You want to know what biaxial strain in the (110) plane brings the volume per atom of NaMnAs (P4/nmm) to 18.48 Å³, give or take 0.07 Å³. I find out with PBEsol in Quantum ESPRESSO. Keep in mind that the setup allows -2.4, -1.2, 0, +1.2 and +2.4 % and nothing else.

The first run, at -1.2 %, gives 18.78 Å³.

At this point the result is too high, and stretching a crystal usually gives it more volume. That points to -2.4 %, and the run there gives 18.45 Å³.

This meets the target 18.48 Å³ within the tolerance, so no further runs are needed.